One candidate at a time, PBEsol calculations in GPAW give the work function of 12 films with (110) faces, until one reaches 4.37 eV within 0.05 eV. Earlier calculations give the mean nearest-neighbour distance of each candidate, listed below.

| candidate | crystal structure | film | mean nearest-neighbour distance (Å) |
|---|---|---|---|
| MnCdCoSi(110) | P4mm | 3.9 Å | 2.4442 |
| MgAu(110) | – | 9 Å, Au at the surface | 2.7843 |
| Hf(110) | fcc | 18.7 Å | 3.0634 |
| InAgAu(110) | half-Heusler | 11.3 Å | 2.7357 |
| CdO(110) | rock salt | 8.3 Å | 2.2755 |
| ScAg(110) | – | 10 Å, Sc at the surface | 2.8292 |
| WMo(110) | Cmme | 7.7 Å | 2.5700 |
| MnFeCoPt(110) | P4mm | 6.0 Å | 2.4521 |
| Li2GaAu(110) | F-43m | 8.7 Å | 2.6083 |
| IrO2(110) | Pa-3 | 6.9 Å | 1.9287 |
| ScTaGe4(110) | F222 | 8.8 Å | 2.5735 |
| LiBi(110) | P4/mmm | 11.8 Å | 3.0987 |

Earlier results for films with (110) faces show that those with a larger mean nearest-neighbour distance mostly have a smaller work function, which guides the choice.

1. The first candidate is MnFeCoPt(110), with a work function of 4.93 eV.
2. Too high, so we move to a larger mean nearest-neighbour distance: MgAu(110), with 2.7843 Å, gives 4.10 eV.
3. A straight line through the last two results puts the target at a mean nearest-neighbour distance of about 2.6762 Å. Of those left, InAgAu(110) comes nearest (2.7357 Å) and gives 4.40 eV.

With the target of 4.37 eV met within tolerance, this crystal ends the search. In total, three runs were made.